### Selecting from crystals that contain lanthanum by their maximum zone-centre phonon frequencies without LO shift

The search concerns 13 crystals that contain lanthanum, and the goal is a maximum zone-centre phonon frequency without LO shift of 120.8 cm⁻¹, within 20.0 cm⁻¹. With PBE in VASP, the candidates are calculated one at a time. Values of the mean nearest-neighbour distance, known from earlier calculations, are available for all candidates and are gathered below.

```
candidate    structure  mean nearest-neighbour distance (Å)
LaCuO2            R-3m                                1.979
LaH2Cl          P6/mmm                                2.503
NaCaLaCl6         P312                                2.797
LaSc2      cubic Laves                                3.373
LaAlO3            Imma                                2.030
LaPb3       Cu3Au type                                3.519
LaAl3Pd           I4mm                                2.654
La2LuScO6       P4/mmm                                2.225
LaGaO3            R-3c                                2.087
LaLuF6            P2/m                                2.271
LaRu3Si2        P6/mmm                                2.581
NaLaSO          P4/nmm                                2.568
Li2LaCd        Heusler                                3.121
```

In the search that follows, one guide is the trend seen earlier for crystals that contain lanthanum: where the mean nearest-neighbour distance is larger, the maximum zone-centre phonon frequency without LO shift is mostly lower.

We begin with LaSc2, which gives 153.0 cm⁻¹.

The result lies above the target. The next candidate therefore has a larger mean nearest-neighbour distance, namely LaPb3 at 3.519 Å, and gives 110.3 cm⁻¹.

This crystal is the one sought, and the search ends after two runs.